Sought here is the biaxial strain in the (111) plane that gives MgO (rock salt) a minimum direct gap of 4.0 eV within 0.1 eV. The values come from PW91 in FLEUR MaX-R8.1. Relaxation of the structures had been done with PBE ahead of these runs. Runs are possible only at -2.4, -1.2, 0, +1.2 and +2.4 %.

At -2.4 %, the first run gives 4.8 eV. Starting from an extreme setting gave a value that was too high. That leaves settings on one side only, and 0 % comes next, with a result of 4.5 eV. Since the last step fell short, the next run goes further, to +2.4 %, and gives 4.0 eV. The target of 4.0 eV is met within the tolerance, and the search is complete after three runs.